### Pressure as a means of setting the lattice parameter a of VCoSe4 (Cmmm)

The question addressed here is what pressure gives VCoSe4 (Cmmm) a lattice parameter a of 7.901 Å, within 0.010 Å. It is answered by a sequence of AM05 calculations in VASP 6.6.1. Calculations are available only at the following settings: 0, 2.5, 5, 7.5 and 10 GPa.

The search begins at 10 GPa, where the result is 7.700 Å. So far the result is too low. It is known that pressure usually shortens the lattice parameters. The search therefore moves to 7.5 GPa, which yields 7.742 Å. The straight line defined by the last two runs meets the target at approximately -2.0 GPa. The next run is therefore made at 0 GPa, the nearest available setting, giving 7.901 Å. This value meets the target of 7.901 Å within the tolerance, which concludes the search.